# Finding a crystal with a target net spin moment per atom among crystals of space group C2/m

Using VASP 6.6.1 at the PBE level, I search 14 crystals of space group C2/m for a net spin moment per atom of 1.233 μB, with a tolerance of 0.070 μB, calculating one candidate at a time.

The table gives the density of states near the Fermi level of every candidate, as obtained in earlier calculations.

| candidate | DOS within 0.2 eV of the Fermi level (states/eV per atom) |
|---|---|
| Mg2FeB6 | 0.309 |
| Cr2CoAuO4 | 0.303 |
| Fe2Co5 | 0.902 |
| TaMnSi4 | 0.331 |
| MnFeNi4Pt2 | 0.734 |
| Ba2TiRuO6 | 0.284 |
| Ni2Rh3 | 1.763 |
| HfRuSn2O6 | 0.353 |
| Sc2CoRuO6 | 0.377 |
| MnFe2Co2 | 0.856 |
| MnCo | 1.468 |
| CoNiPd2O4 | 0.450 |
| CoPd | 1.201 |
| Fe2Co2Ni | 0.937 |

Since earlier results for crystals of space group C2/m mostly pair a higher density of states near the Fermi level with a larger net spin moment per atom, I use the density of states near the Fermi level to pick which candidate to try.

A first calculation for HfRuSn2O6 yields 0.200 μB. With the result below the target, I move to Fe2Co5, whose density of states near the Fermi level of 0.902 states/eV per atom is higher. The calculation gives 1.896 μB. The last two results, joined by a straight line, place the target at a density of states near the Fermi level of roughly 0.687 states/eV per atom. I take MnFeNi4Pt2, whose density of states near the Fermi level of 0.734 states/eV per atom is closest, and obtain 1.215 μB. This crystal is the one sought, as its value is close enough to 1.233 μB to meet the tolerance.